**Adjusting the biaxial strain in the (100) plane to reach a target volume per atom in ZrTiN2 (P4/mmm)**

We look for the biaxial strain in the (100) plane at which ZrTiN2 (P4/mmm) has a volume per atom of 11.03 Å³. A result within 0.02 Å³ of this counts as a match. All runs use PBEsol in the unnamed code. The settings available to us are limited to 0, +0.75, +1.5 and +2.25 %, so the search has to stay within these values.

As a starting point we choose 0 %, and the calculation gives 10.69 Å³. At this point the result is too low. Here a basic fact helps us: stretching a crystal usually gives it more volume. Following it, we choose +0.75 % for the next run and obtain 10.80 Å³.

If we draw a straight line through the last two results, it meets the target at roughly +2.32 %. We take the closest available setting, +2.25 %, and get 11.02 Å³. That result lies within the tolerance, and we can stop here. The search took three runs.